# Electron affinity as a selection criterion for sheets that contain tungsten

Among 10 sheets that contain tungsten we look for a crystal whose electron affinity is 3.78 eV to within 0.03 eV. Each candidate is calculated separately with PBE, using CP2K. Earlier calculations give the following values of mean nearest-neighbour distance for the candidates.

```
candidate  mean nearest-neighbour distance (Å)
W2SeS3                                   2.436
W3Te2S4                                  2.491
WMoSeS3                                  2.435
WMo3Se2S6                                2.436
W3Te2Se4                                 2.598
WMoO4                                    2.030
NbReW2S8                                 2.410
Cu2WS4                                   2.271
W3MoSe2S6                                2.434
WSeS                                     2.464
```

For sheets that contain tungsten, earlier results suggest that a larger mean nearest-neighbour distance usually comes with a smaller electron affinity, so the choice follows that trend.

First, WMoSeS3 is calculated, with an electron affinity of 4.00 eV.

This is too high, so a crystal with a larger mean nearest-neighbour distance is taken next: W3Te2S4, with 2.491 Å. It gives 3.52 eV.

A straight line through the last two results puts the target at a mean nearest-neighbour distance of about 2.461 Å. Of the remaining candidates, WSeS comes nearest (2.464 Å) and gives 3.70 eV.

The value is too low. Moving to a smaller mean nearest-neighbour distance, we calculate W2SeS3, whose mean nearest-neighbour distance is 2.436 Å, and obtain 3.76 eV.

With a result this close to 3.78 eV, this crystal is the one looked for, and the search is complete.